Our task is to find, among 14 crystals that contain lanthanum, a crystal whose effective electron mass is 0.842 mₑ, within 0.050 mₑ. We use PBE in VASP 6.6.1 and calculate one candidate after another. Keep in mind that the structures were first relaxed with PBEsol, and only then were the values calculated with another method. Each candidate's minimum direct gap is known from earlier calculations, as shown in this table:

```
candidate	structure	minimum direct gap (eV)
LaLuY2O6	Pm	4.17
La2ReO5	P4/n	0.85
La2TiCdO6	Fm-3m	2.21
LaAl2BiO6	Imm2	3.38
LiLa4AuO8	Cmmm	1.77
KLaC2O6	Pmn2_1	3.95
La4Y2O9	R3	4.13
LaTaSn2O6	Pmm2	1.32
LaYAl2O6	R32	4.63
LaNbO4	Cmmm	2.42
Ca2LaTaO6	Pmm2	2.67
LaAlO3	R-3c	4.07
La2YScO6	P2_1/c	4.26
LaYAl2O6	I-42m	3.70
```

Here is a helpful pattern from earlier results: among crystals that contain lanthanum, the minimum direct gap and the effective electron mass mostly rise together. So we let the minimum direct gap guide our choice.

The first candidate is LaAl2BiO6, which gives 0.373 mₑ.

We are below the target, which points to a larger minimum direct gap. The next candidate is LaYAl2O6 (R32), with a minimum direct gap of 4.63 eV, and it gives 1.284 mₑ.

With a straight line through the last two results, the target should be at a minimum direct gap of about 4.02 eV. Nearest to that among the rest is LaAlO3, at 4.07 eV, which gives 0.850 mₑ.

So this is the crystal we were looking for, and the search stops here after three runs.